The aim is to find, among 13 crystals of space group Fm-3m, a crystal whose Young's modulus is 216 GPa within 9 GPa. Each candidate is calculated in turn with PBE in GPAW. From earlier calculations, the mean nearest-neighbour distance of every candidate is already known.

```
candidate   mean nearest-neighbour distance (Å)
Ba2TiTaO6                                2.2077
Cs2PbCl6                                 2.8475
Cu6AuPt                                  2.6610
Cs2CaZnBr6                               2.9403
Ba2LaNbO6                                2.2586
K2NaYF6                                  2.3686
Sr2ZrTiO6                                2.1611
Ba2TiPbO6                                2.2014
Rb2NaYF6                                 2.3881
SrCaSn2O6                                2.2082
CrW3                                     2.6963
AlCu3                                    2.5424
SrSn2PbO6                                2.2242
```

Within crystals of space group Fm-3m, mean nearest-neighbour distance and Young's modulus mostly move in opposite directions in earlier results, with a larger mean nearest-neighbour distance giving a lower Young's modulus. This guides which candidate comes next.

The first candidate is Ba2TiTaO6, and its Young's modulus comes out as 247 GPa. Too high, so the search moves to a larger mean nearest-neighbour distance. Ba2LaNbO6, at 2.2586 Å, gives 111 GPa. By a straight line through the last two results, the target lies at a mean nearest-neighbour distance of roughly 2.2193 Å. Next is SrSn2PbO6 (2.2242 Å), with a result of 214 GPa. This crystal meets the target within the tolerance, which ends the search.